The aim of this series is to determine at which biaxial strain in the (010) plane the strain normal to the plane of CuSn4 (Ccce) reaches 2.8 %, within 0.3 %. Calculations with PBE in SIESTA are used to answer this. The available settings are limited to -3, -1.5, +1.5 and +3 %, and calculations at intermediate values are not possible.

The initial run was made at -1.5 % and produced 1.3 %.

The value obtained so far is too low. Since a crystal that is stretched in a plane usually gets thinner across it, the next run was made at -3 %, which gives 2.7 %.

The search is therefore complete, having required two runs in total.